## How a crystal with a target formation energy is picked out from crystals that contain bismuth

The question is which of 12 crystals that contain bismuth has a formation energy of -2.7453 eV/atom, within 0.1000 eV/atom. It is answered by calculating the formation energy of the candidates one by one, with SevenNet-0 in SevenNet. For each candidate, the volume per atom has been calculated before. The values are as follows.

```
candidate,volume per atom (Å³)
InAu3BiSb (Cmmm),25.2
GaIn2BiSe6 (R3),26.9
AlBiO3 (R3m),11.5
GaBi3O6 (R3),14.9
PtBi (NiAs type),23.7
Lu2YBi3O9 (P31m),14.4
La2AlBiO6 (R-3),14.3
BiBrO (Pnma),22.9
Ca2TaBiO6 (P4/mmm),15.1
RbBiO2 (C2/c),23.0
KBiTe2 (R-3m),38.1
LaAl2BiO6 (P4/mmm),10.9
```

Earlier results for crystals that contain bismuth show that those with a larger volume per atom mostly have a higher formation energy. This is used to guide the choice of the next candidate.

To begin with, the formation energy of GaBi3O6 is calculated. It is -1.3374 eV/atom. The value is too high. The next candidate is therefore LaAl2BiO6, whose volume per atom of 10.9 Å³ is smaller, and -2.6912 eV/atom is found for it. This crystal is therefore the one that was looked for, and the search is complete.